### Finding a match in estimated Vickers hardness among crystals that contain aluminium

The goal is to find, among 14 crystals that contain aluminium, a crystal whose estimated Vickers hardness is 4.7 GPa to within 0.3 GPa. The estimated Vickers hardness was computed with PET-OMat-S in UPET, candidate by candidate. These are the formation energy values from earlier calculations, one per candidate:

```
candidate           formation energy (eV/atom)
Al3In3SbAs2P3 (Pm)                      -0.323
AlIn2P3 (I-4m2)                         -0.352
Al2BAsP2 (I-4m2)                        -0.254
Al4Sb2AsP (P1)                          -0.308
AlGaIn4N6 (Cm)                          -0.265
Al2In5Sb2P5 (R3m)                       -0.220
Al3Ga2Sb3As2 (R3m)                      -0.223
Al3InP4 (P-43m)                         -0.520
Al2GaP2N (Cm)                           -0.614
AlGaIn2BSb5 (C2)                         0.059
Al3BAsP3 (Pmm2)                         -0.337
Al3In5Sb6P2 (Pm)                        -0.147
Al5GaN6 (P31m)                          -1.308
AlP (zinc blende)                       -0.629
```

For crystals that contain aluminium, earlier results suggest that those with a higher formation energy mostly have a lower estimated Vickers hardness. That helps narrow down which candidate to try.

I started with AlGaIn2BSb5, which gives 3.8 GPa. Too low means going to a lower formation energy. For Al3In5Sb6P2 (formation energy -0.147 eV/atom) the result is 3.6 GPa. Al3In5Sb6P2 went in the opposite direction to what the formation energy suggested, so the formation energy is only a rough guide. Since the result is below the target, I picked a crystal with a lower formation energy, Al3Ga2Sb3As2 with -0.223 eV/atom, and got 4.7 GPa. It's within the tolerance, so this is the one. Total: three runs.